The biaxial strain in the (001) plane at which ZrHf2Ti2N5 (I4/mmm) reaches a target density

We look for the biaxial strain in the (001) plane that brings the density of ZrHf2Ti2N5 (I4/mmm) to 9.27 g/cm³ within 0.02 g/cm³, calculating with PBEsol in VASP. Within this protocol, a run can be made at each of -1.5, -0.75, 0, +0.75 and +1.5 %, and at no setting outside this list.

A first calculation at -0.75 % returns 9.60 g/cm³. Because stretching a crystal usually lowers its density, a result that is too high tells us which side to search next. The protocol takes 0 % and obtains 9.49 g/cm³. A linear estimate from the last two points puts the target near +1.50 %, so the run is made at +1.5 %, the closest setting available, and gives 9.27 g/cm³. With this the target of 9.27 g/cm³ is met within the tolerance, and the search is complete.